Searching crystals of space group Cmmm for a wanted maximum zone-centre phonon frequency without LO shift

We are looking for a crystal among 12 crystals of space group Cmmm whose maximum zone-centre phonon frequency without LO shift is 211.81 cm⁻¹ to within 30.00 cm⁻¹. The maximum zone-centre phonon frequency without LO shift is calculated for one candidate after another, using PET-OMAD-S in UPET. Before starting, it helps to look at the volume per atom of the candidates, which earlier calculations have already provided.

```
candidate  volume per atom (Å³)
AlWSe4                     21.9
AlWS4                      18.6
Si3SnO8                     8.9
HfNb7N8                    10.6
V4C3O                       8.8
K2PbPBr                    34.3
WSi3O8                      8.8
AlWO4                       9.9
TlBiI4                     46.2
TiTa                       17.0
TaV3C4                      9.3
Al3Ni5                     11.3
```

Earlier results for crystals of space group Cmmm show that those with a larger volume per atom mostly have a lower maximum zone-centre phonon frequency without LO shift. We used this to guide our choice of candidates. We begin the search with Si3SnO8 and obtain a maximum zone-centre phonon frequency without LO shift of 888.02 cm⁻¹. Since we are above the target, we look for a larger volume per atom. For K2PbPBr it is 34.3 Å³, and the result is 214.38 cm⁻¹. With this result the crystal meets the requirement, and the search stops.